Finding the right strain along [0001] under uniaxial stress for a chosen density in ZrHfN2 (P-6m2)

We set out to find which strain along [0001] under uniaxial stress gives ZrHfN2 (P-6m2) a density of 10.70 g/cm³, within 0.01 g/cm³, by calculating with r2SCAN in VASP 6.6.1. The choice is limited, as the calculations can be carried out only at -3, -2, -1 and 0 %.

We begin at -2 %, which yields 10.62 g/cm³.

At this point the value is too low. It is well established that stretching a crystal usually lowers its density, so -3 % is the sensible next step. It gives 10.69 g/cm³. That lies within the tolerance, and no further runs are needed.